### Search over strain along [010] under uniaxial stress for a set transverse strain of Cr3Se4 (C2/m)

The question is which strain along [010] under uniaxial stress brings the transverse strain of Cr3Se4 (C2/m) to −0.5 %, within 0.1 %. Calculations with MS2 in VASP answer it. The available settings are -2, -1, +1 and +2 %. No others can be run.

The search starts at −1 %. The result is 0.2 %. The value so far is too high. It is known that a crystal that is stretched in one direction usually shrinks across it. This points to +1 %. The run there gave −0.2 %.

Fitting a straight line to the last two points puts the target at about +2.5 %. The run at +2 %, the nearest option, gives −0.5 %. This is close enough to −0.5 %. The search is complete.